Goal: a bulk modulus of 68.9 GPa, within 3.0 GPa, among 8 crystals of space group I-42d. Method: PET-MAD-S 1.6 in UPET, applied to one candidate after another. Earlier calculations give the volume per atom of each candidate. The table lists these values.

| candidate | volume per atom (Å³) |
|---|---|
| AgGaS2 | 21.55 |
| BeGeAs2 | 19.91 |
| CdPbP2 | 27.01 |
| Hf2GeN4 | 12.56 |
| BSi2As | 16.23 |
| Ga2GeTe | 26.41 |
| TiSn2N4 | 14.34 |
| GeSn2N4 | 13.61 |

Among crystals of space group I-42d, a larger volume per atom mostly goes with a lower bulk modulus. Earlier results show this. It guides which candidate to try next.

We calculate GeSn2N4 first. Its bulk modulus is 111.0 GPa. Above the target, so we move to a larger volume per atom. BeGeAs2 (19.91 Å³) yields 70.0 GPa. This is the crystal we wanted. No further candidates are needed.